Target formation energy search across crystals that contain antimony

Task: among 9 crystals that contain antimony, locate one whose formation energy lies within 0.0200 eV/atom of −0.2798 eV/atom. Each candidate gets its own r2SCAN calculation in GPAW 26.7.0. Each candidate comes with a known mean atomic mass, as follows:

```
candidate	structure	mean atomic mass (u)
CuAu3Sn2Sb2	P2	142
TaFeSb	half-Heusler	120
CaHgGeSb2	P-6m2	111
Mg2ZnAl3Sb3Te3	Cm	79
Ta6NbSbN8O8	P1	64
GeBiSbTe4	C2/m	131
PtSb	NiAs type	158
Al2GaSbAs2	I-4m2	66
Ga3InSbAs3	Cm	84
```

For crystals that contain antimony, earlier results link a higher mean atomic mass to a higher formation energy in most cases. That guides which candidate comes next.

First candidate: CuAu3Sn2Sb2. Its formation energy comes out at −0.0422 eV/atom. The result lies above the target. Next is TaFeSb, whose mean atomic mass is lower (120 u), and it yields −0.1963 eV/atom. From the last two results, a straight line places the target at a mean atomic mass of about 108 u. CaHgGeSb2, with 111 u, lies closest and yields −0.2191 eV/atom. Linear estimate: a mean atomic mass of about 87 u. Nearest remaining candidate: Ga3InSbAs3 (84 u). Result: −0.3706 eV/atom. The search ends with no match after four runs. Judging by the results and the guiding rule, the wanted mean atomic mass lies between 84 u and 111 u, but the untried candidates offer nothing there. The best result remains −0.2191 eV/atom for CaHgGeSb2.